We calculate the band gap of 9 crystals that contain cadmium one after the other with r2SCAN in GPAW, until a value lies within 0.060 eV of 1.384 eV.

The table below lists the formation energy of every candidate, taken from earlier calculations.

```
candidate     structure  formation energy (eV/atom)
ZnCd3S4              Pm                      -0.852
CdP2               Pa-3                       0.135
Cd6Te3Se2S         P3m1                      -0.640
ZnAl2In2CdO8       Imm2                      -2.180
Cd5PbS6              Cm                      -0.738
MgZn2CdO4            C2                      -1.778
CdPbTeS             R3m                      -0.531
AlTlCdTe4           I-4                      -0.433
Mg2ZnCdTeSO2         Pm                      -1.414
```

Among crystals that contain cadmium, a higher formation energy has mostly gone with a smaller band gap in earlier results, and the search uses this as a guide.

The first candidate is Cd6Te3Se2S, with a band gap of 0.539 eV.

To bring the value up, Mg2ZnCdTeSO2 is chosen for its lower formation energy of -1.414 eV/atom. It yields 0.205 eV.

Contrary to the rule of thumb, Mg2ZnCdTeSO2 lies further from the target than the previous candidate. The formation energy evidently does not decide the outcome alone, and the search goes on. Since the value is below the target, the next candidate has a lower formation energy: ZnAl2In2CdO8 at -2.180 eV/atom, giving 2.318 eV.

A straight line through the last two results puts the target at a formation energy of about -1.841 eV/atom. Of the remaining crystals, MgZn2CdO4 comes nearest (-1.778 eV/atom) and gives 1.353 eV.

The search therefore ends: this is the crystal sought.